Searching crystals of three elements for a target mean nearest-neighbour distance

We look for a crystal among 11 crystals of three elements whose mean nearest-neighbour distance is 2.579 Å, to within 0.030 Å. Candidates are calculated one by one with SevenNet-l3i5 in SevenNet.

The mean atomic mass of each candidate is already known and is listed below.

```
candidate  structure  mean atomic mass (u)
AlNi6Ge       P4/mmm                  56.5
FeCoNi2        F-43m                  58.0
ZnCd2N2       I4/mmm                  63.6
AuPtGe2         Pnnm                 134.3
Ge3SnS4         Pmmm                  58.1
Mg2AgAu       P4/mmm                  88.4
Ca3SiN         Pm-3m                  32.5
AlFe3O6           R3                  29.1
In6Br5Cl        C2/m                  93.7
NbGa2W5        P-4m2                 143.9
ZrMoN2           P-6                  53.8
```

For crystals of three elements, earlier results suggest that a higher mean atomic mass usually comes with a larger mean nearest-neighbour distance, and the search follows this.

1. For the first candidate, Ge3SnS4, the mean nearest-neighbour distance comes out as 2.742 Å.
2. The value is too high, which points to a lower mean atomic mass. The next choice, Ca3SiN at 32.5 u, yields 2.608 Å.

This crystal is the one the search was for. It took two runs to find it.